Setting the minimum direct gap of Au8SO3 (P-42m) by varying the biaxial strain in the (001) plane

The aim here is to find the biaxial strain in the (001) plane at which the minimum direct gap of Au8SO3 (P-42m) comes to 1.434 eV, within 0.007 eV. Each step is an HSE06@PBE calculation run in GPAW. We take the structures as relaxed with PBEsol, a separate method from the one behind the tabulated values. Calculations are available only at -1.6, -0.8, 0, +0.8 and +1.6 %, so the answer has to be one of these settings.

Starting at 0 %, we find 1.457 eV. We are above the target, but one result is not enough to fix the direction. A run at −1.6 % gives 1.375 eV. A linear estimate based on the last two results gives about −0.45 %. The closest setting available is −0.8 %, and there the result is 1.420 eV. The results for the adjacent settings −0.8 % and 0 % straddle 1.434 eV, and neither is close enough. Of the two, −0.8 % is nearer, giving 1.420 eV. Drawing a straight line between the two results, one would expect to reach the target at about −0.50 %.